We want the density of Mg4Zn3O7 (R-3m) to come to 5.118 g/cm³, within 0.010 g/cm³, by changing the pressure. Calculations with PBEsol in VASP show when it does. Keep in mind that runs can be done at 0, 2, 4 and 8 GPa and nowhere in between.

At 4 GPa, the first result is 5.167 g/cm³.
Because pressure raises the density, a value that is too high points to 0 GPa. That run gives 5.053 g/cm³.
A linear estimate from the last two runs points to about 2.3 GPa, so we run at 2 GPa, the closest setting, and get 5.111 g/cm³.
The result is within the tolerance, so no more runs are needed. The search took three runs.